Goal of this search: a density of 6.072 g/cm³ for GaAgTe2 (I-42d), with a tolerance of 0.010 g/cm³. The setting varied is pressure. Calculations use MACE-MPA-0+D3(BJ) in MACE. Only a limited set of settings is available. It consists of 0, 0.5, 1 and 2 GPa.

We start at 0 GPa. The result is 5.944 g/cm³.

Our value is too low. Because pressure raises the density, the search moves toward 1 GPa. That run gives 6.069 g/cm³.

Close enough. The target of 6.072 g/cm³ is reached, and the search ends after two runs.